CHGNet 0.3.0 calculations in the chgnet package are used to find the pressure at which Sr2ScVO6 (P4/mmm) has a lattice parameter a of 3.9815 Å, to within 0.0030 Å. Calculations can be done at 0, 2, 4 and 6 GPa only.

At 0 GPa the calculation gives 4.0208 Å. The value so far is too high. Since pressure usually shortens the lattice parameters, the next setting is 2 GPa, which gives 4.0003 Å.

On a straight line through the last two runs, the target falls at about 3.8 GPa. The run at 4 GPa, closest to that, gives 3.9819 Å. That lies close enough to the target of 3.9815 Å, and the search stops here after three runs.